The target was a mean nearest-neighbour distance of 2.410 Å, within 0.020 Å, among 11 crystals that contain cadmium. Calculations used PET-OMat-S in UPET, one candidate at a time.

The candidates and their known mean atomic masses are listed below.

\begin{tabular}{lr}
\hline
candidate & mean atomic mass (u) \\
\hline
Zn2CdHgS4 (Cm) & 72 \\
Cs4CdNi3F12 (R-3m) & 52 \\
Zn2CdTeS2 (P3m1) & 72 \\
Cd5Hg2TeS6 (R3m) & 92 \\
CdF2 (fluorite) & 50 \\
Cd5Te4S (I4/mmm) & 110 \\
Zn5Cd2Te6S (R3m) & 96 \\
Cd4TeSe3 (Cm) & 102 \\
ZnCd3Se4 (P3m1) & 90 \\
ZnCd2HgTe4 (I-4) & 125 \\
CdHgSeS (P3m1) & 106 \\
\hline
\end{tabular}

For crystals that contain cadmium, earlier results indicated that the mean nearest-neighbour distance was mostly larger when the mean atomic mass was higher. Candidates were picked on that basis. The first calculation, for CdHgSeS, returned 2.622 Å. The result lay above the target. The next candidate, Zn2CdHgS4, had a lower mean atomic mass (72 u) and gave 2.414 Å. This was the crystal sought, and the search for 2.410 Å ended after two runs.